This search looks for the biaxial strain in the (0001) plane that brings the in-plane stress of GaBAsN (P-6m2) to 5.05 GPa, to within 0.50 GPa, using LDA in SIESTA. Runs are available at -1, -0.5, +0.5 and +1 % and at no other settings.

At -1 %, the opening run comes out at -5.68 GPa. So far the result is too low. Physics offers a guide here: more stretching needs more tensile stress. Following that hint, the next run uses +0.5 % and yields 2.62 GPa. Fitting a straight line to the last two points puts the target near +0.94 %. At +1 %, the nearest setting available, the result is 5.11 GPa. The result sits close enough to the target to count as a hit, and the search finishes after three runs.